We looked among 11 crystals that contain tantalum for one whose elastic constant C33 came to 380 GPa, within 10 GPa, calculating one candidate after another with PET-OMat-S in UPET 0.3.1. Below are the candidates together with their formation energy, as found in earlier calculations.

| candidate | formation energy (eV/atom) |
|---|---|
| TaNbC (P3m1) | -0.5715 |
| TaAl2Co (I4/mmm) | -0.0929 |
| Ta8Cr (I4/mmm) | 0.0245 |
| ZrTaInC (P-6m2) | -0.5888 |
| TaWMoAs3 (R3) | -0.1802 |
| Zr2Ta3CrN6 (P3m1) | -1.0031 |
| Ti2TaSiC4 (P3m1) | -0.1114 |
| TaNbSi2 (P4/mmm) | -0.1355 |
| Ta4MoC5 (R-3m) | -0.4844 |
| Zr2Ta3 (R-3m) | 0.1300 |
| TaAlCu2 (P4mm) | -0.1270 |

This rule held for crystals that contain tantalum in earlier results: those with a higher formation energy mostly had a lower elastic constant C33. It shaped the order of the search.

1. The first candidate was TaAl2Co, with an elastic constant C33 of 167 GPa.
2. Since the value was below the target, TaNbC was tried next, with a lower formation energy of -0.5715 eV/atom. The result was 423 GPa.
3. A straight line through the last two results put the target at a formation energy of about -0.4911 eV/atom. Of the remaining candidates, Ta4MoC5 came nearest, with -0.4844 eV/atom, and it gave 497 GPa.
4. Ta4MoC5 went against the rule of thumb and moved the result away from the target. Other factors besides the formation energy were at work, and the search continued. Since the value was above the target, TaWMoAs3 was tried next, with a higher formation energy of -0.1802 eV/atom. The result was 380 GPa.

With that result, the search had found its crystal after four runs.